Among 14 crystals that contain zirconium, we looked for a crystal whose minimum direct gap came to 6.415 eV, to within 0.100 eV, running r2SCAN0 in VASP for one candidate at a time. The geometries came from an earlier relaxation with PBE. For every candidate the mean atomic mass was on hand from the start, listed in the table below.

```
candidate                  mean atomic mass (u)
ZrHfO4 (P-4m2)                             55.6
ZrSiGeO6 (P2)                              32.0
ZrTiPb2O6 (Pmm2)                           64.9
Sr2ZrTiO6 (Fm-3m)                          41.0
ZrHf2TiO8 (C2/m)                           52.0
ZrTiPb2O6 (I4/m)                           64.9
SrZrO3 (cubic perovskite)                  45.4
Ba2ZrHfO6 (P4/mmm)                         64.0
Ba2ZrSnO6 (P4/mmm)                         58.1
Zr3HfS8 (Pmm2)                             59.1
Ba2ZrTiO6 (P4mm)                           51.0
ZrHfTi2O8 (P2)                             41.1
SrZrHfSnO6 (R3m)                           57.2
ZrHfSi2O8 (P1)                             37.8
```

Earlier work on crystals that contain zirconium had shown that a higher mean atomic mass mostly meant a smaller minimum direct gap, so we chose accordingly. We picked ZrHfSi2O8 to start with, and it came out at 7.359 eV. It was too high, so we went for a crystal with a higher mean atomic mass. That was SrZrO3, at 45.4 u, and it came out at 6.401 eV. So this crystal was the one, and the search ended.